Among 12 crystals that contain chlorine, we look for one with a density of 5.519 g/cm³, within 0.200 g/cm³. Each candidate is calculated in turn, using PBE in VASP. The mean atomic mass is already known for every candidate and is listed below.

| candidate | mean atomic mass (u) |
|---|---|
| YCu6ClO8 (Fm-3m) | 40 |
| NaCl (P-3m1) | 29 |
| Si2Cl (antifluorite) | 31 |
| Al2SiCl2 (I4/mmm) | 31 |
| Li2Cl3 (R-3m) | 24 |
| ErCl (P4/mmm) | 101 |
| CaPtCl4 (P6/mmm) | 63 |
| PdCl4 (C2) | 50 |
| Cd3Cl2 (P4/mmm) | 82 |
| Zr2Cl (Pn-3m) | 73 |
| WH3Cl4 (R3) | 41 |
| PtICl (P2_1/m) | 119 |

We choose with a rule drawn from earlier results for crystals that contain chlorine: a higher mean atomic mass mostly means a higher density. We start with Li2Cl3, whose density comes out as 2.009 g/cm³. The result lies below the target. We therefore move to Cd3Cl2, with a higher mean atomic mass of 82 u, and obtain 4.983 g/cm³. Fitting a straight line to the last two results gives a mean atomic mass of about 92 u for the target. The best match left is ErCl, with 101 u, and it gives 7.437 g/cm³. The search ends without a match. On the results so far and the rule guiding the search, the crystal sought should have a mean atomic mass between 82 u and 101 u, yet none of the untried candidates falls in that range. The closest result was that of Cd3Cl2, at 4.983 g/cm³.